For RbI (rock salt), we look for the share of I replaced by Br that gives a longitudinal speed of sound of 2.594 km/s, accepting a deviation of 0.020 km/s. The runs are done with VASP at the PBEsol level. In this protocol, the allowed settings are fixed to 0, 25, 50, 75 and 100 %. Intermediate settings cannot be run.

The first run, at 25 %, gives 2.307 km/s. Too low. To learn the direction, we make a second run at 50 %, which yields 2.392 km/s. The last step went the right way but not far enough. We go further, to 100 %, and obtain 2.605 km/s. The target is reached within the tolerance after three runs, and the search is complete.